# The film height of TiSnSe4 (single layer) as a function of biaxial strain in its plane, with a search for a target value

For TiSnSe4 (single layer), I want the biaxial strain in its plane that puts the film height at 3.109 Å, within 0.005 Å. The runs use PBEsol in VASP 6.6.1. Runs were possible only at 0, +0.8, +1.6 and +3.2 %, so the answer is limited to these settings.

Starting at 0 %, I get 3.152 Å. At the extreme setting used first, the computed value is too high. The remaining settings lie on a single side, and +1.6 % is taken next. It gives 3.099 Å. Since the target falls between the runs at 0 % and +1.6 %, I run next at +0.8 % in between and get 3.125 Å. The search ends without a match. The target, 3.109 Å, falls between the results for the neighbouring settings +0.8 % and +1.6 %, and neither result is within the tolerance. My best run is +1.6 %, with 3.099 Å. A linear estimate between the two gives about +1.29 %.

I collect the runs from this section in the following table, in chronological order.

| strain (%) | height (Å) |
|---|---|
| 0 | 3.152 |
| 1.6 | 3.099 |
| 0.8 | 3.125 |